Among 13 crystals that contain sulfur, the aim is a band gap of 1.261 eV (tolerance 0.200 eV). Candidates are calculated one by one using SCAN in VASP. All structures had been relaxed with PBEsol prior to these calculations. Known values of mean atomic mass for the candidates are as follows.

| candidate | structure | mean atomic mass (u) |
|---|---|---|
| Hg2SeS | P3m1 | 128.05 |
| GePb2Se2S | Immm | 112.84 |
| Cr2CuS4 | P2/m | 42.25 |
| Hg2SeS | R-3m | 128.05 |
| Mg3SO2 | P-3m1 | 22.83 |
| Mg2CrSO8 | Amm2 | 21.72 |
| Pb5S4O | I4/mmm | 118.02 |
| Na2SO4 | Fddd | 20.29 |
| MoS2O9 | P-3m1 | 25.34 |
| BaC2S2N2 | C2/c | 36.21 |
| Hg3PbS4 | Pm-3m | 117.15 |
| KMnCuS2 | I-4m2 | 44.34 |
| Ag6AsPS6 | R3 | 67.53 |

Prior data on crystals that contain sulfur link a higher mean atomic mass with a smaller band gap in most cases. This relation directs the search.

1. The first candidate is GePb2Se2S, with a band gap of 0.156 eV.
2. To raise the result, the search moves to a lower mean atomic mass with Ag6AsPS6 (67.53 u), which gives 1.247 eV.

After two runs, this crystal is identified as the one sought.